## Determination of the pressure that sets the lattice parameter a of Fe8Co7Ni (P4/mmm)

The task is to find the pressure at which the lattice parameter a of Fe8Co7Ni (P4/mmm) reaches 2.8385 Å, within 0.0030 Å. This is determined by calculations with PBE in VASP. Only the settings 0, 3, 6 and 9 GPa can be run.

Run 1 at 0 GPa gives 2.8476 Å. The last value is too high. Because pressure usually shortens the lattice parameters, the search moves to 6 GPa. The result there is 2.8207 Å. A straight line through the last two runs reaches the target at about 2.0 GPa. The nearest available setting is 3 GPa, which gives 2.8327 Å. No setting satisfies the tolerance. The neighbouring settings 0 GPa and 3 GPa bracket the target of 2.8385 Å, and of these 3 GPa comes closest, with 2.8327 Å. Interpolating linearly between them places 2.8385 Å at about 1.8 GPa.